Which of 9 crystals that contain magnesium has a volume per atom of 21.02 Å³, within 0.70 Å³? To answer this, the volume per atom is calculated with PBE+D3(BJ) in the unnamed code for one candidate after another.

The following table gives the mean atomic mass of every candidate. These values are known beforehand.

| candidate | structure | mean atomic mass (u) |
|---|---|---|
| MgBr2 | CdI2 type | 61 |
| MgBe2S4 | P-3m1 | 24 |
| MgF2 | Pa-3 | 21 |
| MgB2 | P6/mmm | 15 |
| MgTe | wurtzite | 76 |
| MgGe4 | P4/mmm | 63 |
| Mg2Ge | antifluorite | 40 |
| MgPH6NO5 | Pmn2_1 | 11 |
| MgS | P6_3mc | 28 |

Since earlier results for crystals that contain magnesium mostly pair a higher mean atomic mass with a larger volume per atom, the mean atomic mass of each candidate serves as a guide to its volume per atom.

1. First, MgPH6NO5 is calculated, giving 8.41 Å³.
2. Since the value is too low, the next choice is Mg2Ge, with a higher mean atomic mass of 40 u. The result is 21.08 Å³.

The result lies within the tolerance, which makes this the crystal the search set out to find.